The goal is a mean nearest-neighbour distance of 2.464 Å, within 0.003 Å, for TaNi6W (P-6m2). The setting to adjust is the biaxial strain in the (0001) plane, and each run uses EAM in LAMMPS 22 Jul 2025. Keep in mind that calculations are possible at -2.4, -1.6, -0.8 and 0 % only.

The search begins at −0.8 %, which gives 2.501 Å. So far the result is too high, and it is known that stretching a crystal usually moves its atoms apart. The search therefore continues with −1.6 % and obtains 2.483 Å. Next, a linear estimate from the last two runs gives about −2.44 %, so the run is made at −2.4 %. It gives 2.464 Å. This result lies within the tolerance, and the search ends here.